## Workflow record: volume per atom of ScAlP2 (P3m1) controlled by pressure

The question was which pressure gave ScAlP2 (P3m1) a volume per atom of 23.2 Å³, within 0.1 Å³. It was answered with calculations using PET-OMat-S in UPET. Only the settings 0, 1, 2 and 4 GPa were available for the runs.

The first run, at 2 GPa, gave 22.9 Å³. Because pressure lowers the volume per atom, a result that was too low indicated which side to search next. The workflow ran 0 GPa and obtained 23.5 Å³. Following a straight line through the last two points, the target was expected at about 1.0 GPa. The next run, at 1 GPa, gave 23.2 Å³. The result lay close enough to the target of 23.2 Å³, so the search stopped here.